## Searching crystals that contain lead for a target volume per atom

PET-OMat-S calculations in UPET 0.3.1, one candidate at a time, are used to find which of 9 crystals that contain lead has a volume per atom of 16.21 Å³ to within 0.70 Å³.

The table lists the mean atomic mass, known beforehand, for each candidate.

```
candidate             mean atomic mass (u)
HfNbPb2S6 (Pmm2)                      87.8
SnPb2SeS2 (Imm2)                     112.7
MgPb2TeO6 (Fm-3m)                     66.2
PdPbO2 (Imma)                         86.4
Na2SnPb (P6_3/mmc)                    93.0
Ca2Sn5Pb (Pmmm)                      110.1
Cd2Pb (antifluorite)                 144.0
Y2MnIrPb2 (P-4m2)                    139.9
Si2PbN4 (I-42d)                       45.6
```

In earlier results for crystals that contain lead, mean atomic mass and volume per atom mostly rise together: a higher mean atomic mass goes with a larger volume per atom. The next candidate is chosen on that basis.

First candidate: Y2MnIrPb2, volume per atom 23.76 Å³. Above target. Next is Ca2Sn5Pb, with a lower mean atomic mass of 110.1 u: 27.76 Å³. Ca2Sn5Pb went the wrong way despite its mean atomic mass, so the mean atomic mass alone does not decide. Continuing. To bring the value down, MgPb2TeO6 is chosen for its lower mean atomic mass (66.2 u). Result: 13.17 Å³. A straight line through the last two results puts the target at a mean atomic mass of about 75.3 u. Nearest remaining: PdPbO2 (86.4 u), which gives 15.77 Å³. This crystal meets the target within the tolerance. The search stops here.